Aim: find the number of layers at which the ionisation energy of SnO (P4/nmm) reaches 4.39 eV, within 0.06 eV. Calculations with rev-vdW-DF2 in Quantum ESPRESSO answer this. The choice of setting is limited to 1, 2, 3 and 5 layers.

The search starts at 3 layers. The result is 4.56 eV. Above the target. One point gives no direction. Second run at 5 layers: 4.42 eV. The result is close enough to the target. No further run is needed.